This memo sets out a search among 8 crystals of space group I-4m2 that contain oxygen for a band gap of 2.33 eV within 0.10 eV, calculating one candidate at a time with PBEsol in CP2K.

For each candidate, the volume per atom from previous calculations is tabulated below.

<table>
<tr><th>candidate</th><th>volume per atom (Å³)</th></tr>
<tr><td>LaAgSO</td><td>19.84</td></tr>
<tr><td>GeSnO4</td><td>12.57</td></tr>
<tr><td>YTaGe2O8</td><td>11.96</td></tr>
<tr><td>LaNbSi2O8</td><td>11.93</td></tr>
<tr><td>LaTaO4</td><td>16.03</td></tr>
<tr><td>Hf2TiSiO8</td><td>11.33</td></tr>
<tr><td>ScTaO4</td><td>12.99</td></tr>
<tr><td>YTaO4</td><td>14.50</td></tr>
</table>

Earlier results for crystals of space group I-4m2 that contain oxygen show that those with a larger volume per atom mostly have a smaller band gap. This guides the choice of candidates.

1. LaAgSO was calculated first and gives 0.25 eV.
2. This is below the target, so a crystal with a smaller volume per atom was chosen next: LaTaO4, whose volume per atom is 16.03 Å³. It gives 2.27 eV.

This crystal fits the target, and the search stops here.